### Adjusting the biaxial strain in the (110) plane to reach a set mean nearest-neighbour distance in MgO (rock salt)

To establish the biaxial strain in the (110) plane that gives MgO (rock salt) a mean nearest-neighbour distance of 2.1172 Å (tolerance 0.0020 Å), a series of PBEsol calculations was performed with VASP 6.6.1. Runs are available at -1, 0, +1 and +2 % and at no other settings.

We began at 0 %, which yielded 2.1049 Å. The current result was too low, and given that stretching a crystal usually moves its atoms apart, the appropriate next setting was +2 %. This run returned 2.1182 Å.

With this value inside the tolerance, the search was concluded. Interpolating between the runs, exactly 2.1172 Å would be reached at about +1.85 %.